For GeO2 (rutile), the thickness of a film with (100) faces is sought at which the band gap comes to 2.1 eV (within 0.1 eV). Calculations with PBE in GPAW were used for this. The available settings are limited to 4.5, 6.7, 9 and 11.2 Å.

At 4.5 Å, a value of 2.5 eV is obtained.
A result that is too high at the edge of the range leaves only one direction open. Accordingly, 9 Å was chosen next, giving 1.9 eV.
The target is bracketed by 4.5 Å and 9 Å. At 6.7 Å, which lies between them, 2.1 eV is obtained.
The result is close enough to the target of 2.1 eV, and three runs were needed in total.